The biaxial strain in the (001) plane at which Ti4CN3 (C2/m) attains a volume per atom of 9.547 Å³, within 0.020 Å³, is sought through calculations with PBEsol in VASP. The computed data cover only the settings 0, +0.75, +1.5 and +2.25 %.

A first calculation at 0 % yields 9.448 Å³.

With the current value too low, the search moves to +1.5 %, because stretching a crystal usually gives it more volume. This setting gives 9.660 Å³.

By a straight line through the two latest runs, the target lies at about +0.70 %, so +0.75 % is next, giving 9.553 Å³.

This is within the tolerance of the target, and the search ends.